We look for the pressure that brings the density of HfSi2GeO8 (P3m1) to 2.861 g/cm³, allowing a deviation of 0.005 g/cm³. The runs are PBE calculations carried out in GPAW. Here the available settings are 0, 1.5, 3 and 4.5 GPa, and results exist for no others.

At 0 GPa, the first run gives a value of 2.791 g/cm³. As the value we have is too low, we use the fact that pressure raises the density to decide where to go next. This points to 3 GPa, for which the calculation gives 2.862 g/cm³. Since this lies within the tolerance of the target value, we stop here, having made two runs in total.